Find the biaxial strain in the (010) plane for which the minimum direct gap of YAl2GaN4 (Cmmm) equals 1.455 eV, within 0.030 eV. The calculations use PBE and run in Quantum ESPRESSO. Only the following settings can be computed: 0, +1.5, +3 and +4.5 %.

First, a run at 0 %. This gives 2.026 eV. Since the first run sits at the end of the range and gives a value that is too high, only one direction is open. We try +1.5 %. This gives 1.840 eV. Fit a straight line to the last two points. The target falls at about +4.6 %. So the next run is at +4.5 %. It gives 1.475 eV. This value is close enough to the target of 1.455 eV. The search stops here.

The table below lists all runs described above, in the order in which they were made.

```
strain (%)  minimum direct gap (eV)
0                             2.026
1.5                           1.840
4.5                           1.475
```